### Which share of Cu replaced by Al yields the wanted density in Cu (fcc)

Which share of Cu replaced by Al gives Cu (fcc) a density of 7.6 g/cm³? A deviation of up to 0.3 g/cm³ is accepted. The density is calculated with LDA in Quantum ESPRESSO. Only 0, 25, 50, 75 and 100 % are open to calculation.

A first calculation at 0 % gives 9.7 g/cm³. The value from the first run is too high. That run used an extreme setting, so every remaining setting lies on one side. We try 50 % next and get 6.0 g/cm³. The linear estimate from the last two runs is about 28 %. We take 25 %, the nearest available, and obtain 7.8 g/cm³. The target is 7.6 g/cm³, and this result lies within the tolerance. We stop here.